## Search among crystals that contain selenium for a wanted band gap

Among 12 crystals that contain selenium, we looked for a crystal with a band gap of 2.8 eV, within 0.1 eV. Each candidate was calculated separately with PBE0@PBE in GPAW. All structures used here had first been relaxed with r2SCAN. The mean atomic mass of each candidate was already known and is listed below.

| candidate | mean atomic mass (u) |
|---|---|
| Zn3Pb3Te5Se (P3m1) | 128 |
| Cd3Se2S (P3m1) | 88 |
| AlAuSeS (Cc) | 84 |
| Ge2SeS3 (C2) | 53 |
| Na2CdSe2O6 (R-3m) | 37 |
| Lu2Se3 (Immm) | 117 |
| Cs2Y2Hg2Se3S3 (Cm) | 98 |
| Cd4Se3S (P3m1) | 90 |
| MgZnSe2 (P3m1) | 62 |
| Ag3AsSe3 (R3c) | 91 |
| Mg3Se2S (P3m1) | 44 |
| Cd4TeSeS2 (Pm) | 90 |

We used a trend seen in earlier results for crystals that contain selenium: a higher mean atomic mass mostly went with a smaller band gap.

We started with Mg3Se2S, which gave 4.3 eV.

With the result too high, we chose Cd3Se2S, whose mean atomic mass of 88 u was higher. Its calculation gave 2.2 eV.

Drawing a straight line through the last two results gave a mean atomic mass of about 75 u for the target. We chose AlAuSeS, whose mean atomic mass of 84 u was nearest among those left, and obtained 2.8 eV.

That result matched 2.8 eV within the tolerance, so the search stopped after three runs.